We look for a crystal among 12 crystals that contain iodine whose longitudinal speed of sound is 2.81 km/s, to within 0.04 km/s. Each candidate is calculated separately with PBEsol, using VASP. For each candidate, the mean nearest-neighbour distance is known from previous calculations, as listed here.

| candidate | structure | mean nearest-neighbour distance (Å) |
|---|---|---|
| Zn6P3I2Br | P31m | 2.38 |
| NaLi3I4 | Pm-3m | 3.03 |
| CuAgI2 | P-4m2 | 2.64 |
| LiI | rock salt | 2.95 |
| Na3IO | Pm-3m | 2.53 |
| KI | rock salt | 3.51 |
| RbLi3I4 | Pm-3m | 3.23 |
| Na2IBr | P4/mmm | 3.08 |
| Cs2Pb2I3Br3 | Cmmm | 3.16 |
| CsPbI3 | P4/mbm | 3.31 |
| RbK3I4 | Pm-3m | 3.55 |
| K3Mo2IO7 | P6_3/mmc | 2.14 |

To guide the choice, we rely on a trend seen in earlier results for crystals that contain iodine: where the mean nearest-neighbour distance is larger, the longitudinal speed of sound is mostly lower.

Run 1: Na2IBr, which gives 3.05 km/s. That is too high, so a crystal with a larger mean nearest-neighbour distance is next: CsPbI3, with a mean nearest-neighbour distance of 3.31 Å. It gives 2.25 km/s. Linear estimate from the last two points: a mean nearest-neighbour distance of about 3.15 Å. The closest remaining candidate is Cs2Pb2I3Br3, at 3.16 Å, and it yields 2.38 km/s. Here the search is closed with a negative result. The wanted crystal, aimed at 2.81 km/s, should have a mean nearest-neighbour distance from 3.08 Å to 3.16 Å, judging by the guiding rule and the data at hand. No untried candidate has a mean nearest-neighbour distance there. Of all three runs, the one closest to the goal gave 3.05 km/s for Na2IBr.